This exercise finds the biaxial strain in the (001) plane giving Bi3As5Te6 (Pm) a mean nearest-neighbour distance of 2.744 Å, within 0.002 Å. All runs are N12 calculations in VASP. Only the settings -2, -1, 0, +1 and +2 % are available for runs.

At 0 %, the first calculation yields 2.757 Å. The value so far is too high. Since stretching a crystal usually moves its atoms apart, the next run uses -1 %. It gives 2.750 Å. From the last two runs, a linear estimate gives roughly -1.9 %. The nearest setting is -2 %, with a result of 2.740 Å. The target of 2.744 Å falls between the results for -2 % and -1 %. These are neighbouring settings, and no setting between them is available. Neither result is close enough. The nearest is -2 %, with 2.740 Å, and a straight line between the two results reaches the target at roughly -1.6 %.